This report tracks a search among 12 crystals of space group I-4m2 for a formation energy of −0.337 eV/atom within 0.070 eV/atom, using SevenNet-0 in SevenNet, one candidate per run. The table lists the mean nearest-neighbour distance of each candidate as obtained in earlier calculations.

<table>
<tr><th>candidate</th><th>mean nearest-neighbour distance (Å)</th></tr>
<tr><td>Ga2CuPSe2</td><td>2.405</td></tr>
<tr><td>Ge5SnPb4</td><td>2.769</td></tr>
<tr><td>HfNiIrSi2</td><td>2.436</td></tr>
<tr><td>In2BAs2P</td><td>2.341</td></tr>
<tr><td>HfVCoSi2</td><td>2.450</td></tr>
<tr><td>LaGdP2O8</td><td>1.705</td></tr>
<tr><td>CsKINO8</td><td>1.807</td></tr>
<tr><td>BaSrCu4O4</td><td>1.991</td></tr>
<tr><td>ScAgSO</td><td>2.355</td></tr>
<tr><td>SiSn</td><td>2.841</td></tr>
<tr><td>Al2CuPSe2</td><td>2.405</td></tr>
<tr><td>HfNiPtSi2</td><td>2.439</td></tr>
</table>

For crystals of space group I-4m2, earlier results link a larger mean nearest-neighbour distance mostly to a higher formation energy. The next candidate is chosen accordingly.

1. Starting with HfNiIrSi2, we obtain a formation energy of −0.816 eV/atom.
2. Since the value is too low, we pick Ge5SnPb4, whose mean nearest-neighbour distance is larger at 2.769 Å. The result is 0.232 eV/atom.
3. Since the value is too high, we pick HfVCoSi2, whose mean nearest-neighbour distance is smaller at 2.450 Å. The result is −0.664 eV/atom.

With all three runs done, the search has not reached its target of −0.337 eV/atom. The mean nearest-neighbour distance sought should fall between 2.450 Å and 2.769 Å, as the results and the search rule indicate, but the untried candidates all lie outside that range. The closest value, −0.664 eV/atom, belongs to HfVCoSi2.